**Picking one of the crystals that contain sulfur by its band gap**

We have 12 crystals that contain sulfur. We want one with a band gap of 1.02 eV, give or take 0.07 eV. Each candidate is calculated in turn, using PBE in GPAW 26.7.0. The structures used here were not relaxed with the same method. They had been relaxed with PBEsol first.

Below is the known mean atomic mass of each candidate.

```
candidate,structure,mean atomic mass (u)
Pb2SeS,Fd-3m,131
NaGaTeS,R3m,63
Mg3Zn6Cd3Se4S8,Cm,57
Co3Sn2S2,R-3m,68
CdCu2SnTe2S2,Fmm2,85
Mg6TeSeS4,P3,40
PdSeS,Pca2_1,72
Sn4Pb2Se3S3,P2/m,102
NaCrS2,R-3m,35
TaNbV2S8,Immm,53
Mg5Cd3S8,P3m1,45
ZnCu2SiS4,Pmn2_1,44
```

We can use a trend seen in crystals that contain sulfur. Those with a higher mean atomic mass mostly have a smaller band gap. First up: Mg3Zn6Cd3Se4S8. We get a band gap of 1.48 eV. Above the target, so the next candidate should have a higher mean atomic mass. PdSeS, at 72 u, gives 0.00 eV. Fit a straight line to the last two points. The target falls at a mean atomic mass of roughly 62 u. We pick NaGaTeS (63 u), the nearest one left. We get 0.95 eV. We have found the crystal we were looking for. The search is over.